Selection of a crystal with a target substitution energy from antimony-doped crystals

Calculations with r2SCAN+rVV10 in the unnamed code are used to identify which of 13 antimony-doped crystals has a substitution energy of 1.698 eV, within 0.090 eV. The candidates are treated one at a time. For each candidate, the change in volume per atom has been obtained in earlier calculations. These values are as follows.

| candidate | crystal structure | defect | change in volume (%) |
|---|---|---|---|
| PdSeS | P2_1/c | Sb-doped, cell of 24 atoms | -2.43 |
| W3MoTe4Se4 | Pm | Sb-doped, cell of 24 atoms | 2.38 |
| Ti3Pb2O8 | C2/m | Sb-doped, cell of 26 atoms | 0.52 |
| MnCo2Si | Heusler | Sb-doped, cell of 32 atoms | 2.74 |
| HfNi2Si2 | I4/mmm | Sb-doped, cell of 25 atoms | 3.32 |
| PtS | P4_2/m | Sb-doped, cell of 32 atoms | 3.09 |
| Ge2As2Te5 | P-3m1 | Sb-doped, cell of 36 atoms | 0.71 |
| GeSnBi4Te8 | C2/m | Sb-doped, cell of 28 atoms | -1.53 |
| HfNbS4 | P-3m1 | Sb-doped, cell of 24 atoms | 3.82 |
| SrAgBiSe3 | P2_1/m | Sb-doped, cell of 24 atoms | -0.73 |
| Li7Pb2 | Cmmm | Sb-doped, cell of 36 atoms | -0.52 |
| Si9Sn | R3m | Sb-doped, cell of 40 atoms | -0.35 |
| SnPb5Te4S2 | Pm | Sb-doped, cell of 24 atoms | -0.74 |

The choice is guided by earlier results for antimony-doped crystals, in which those with a larger change in volume per atom mostly also have a higher substitution energy. For Sb-doped Ti3Pb2O8, the first candidate, the calculated substitution energy is 1.201 eV. The result lies below the target. Moving to a larger change in volume per atom, the next candidate is Sb-doped Ge2As2Te5, at 0.71 %, and it gives 0.407 eV. The value obtained for Sb-doped Ge2As2Te5 departs from the target rather than approaching it. This shows that the change in volume per atom is not the only relevant factor, and further candidates are considered. Since the value is too low, a candidate with a larger change in volume per atom follows, namely Sb-doped HfNi2Si2 with 3.32 %. The calculation gives 1.954 eV. A straight line through the last two results puts the target at a change in volume per atom of about 2.89 %. Of the remaining candidates, Sb-doped MnCo2Si comes nearest (2.74 %), and it gives 1.728 eV. Having reached the target after four runs, the search ends with this crystal.